**The biaxial strain in the (001) plane at which Ga3Pd7 (C2/m) attains a prescribed density**

The target is a density of 10.73 g/cm³ for Ga3Pd7 (C2/m), with a tolerance of 0.01 g/cm³. The biaxial strain in the (001) plane is varied between runs, each calculated with PBE in the unnamed plane-wave code. At settings other than -3, -2, -1 and 0 %, no runs could be done.

Starting at 0 %, one obtains 10.50 g/cm³. It is known that stretching a crystal usually lowers its density. With the current value too low, the search therefore moves to −2 %, where the result is 10.66 g/cm³. A straight line through the last two runs reaches the target at about −2.9 %. The nearest available setting is −3 %, which gives 10.73 g/cm³. The deviation from the target is now within the tolerance, and the search is concluded.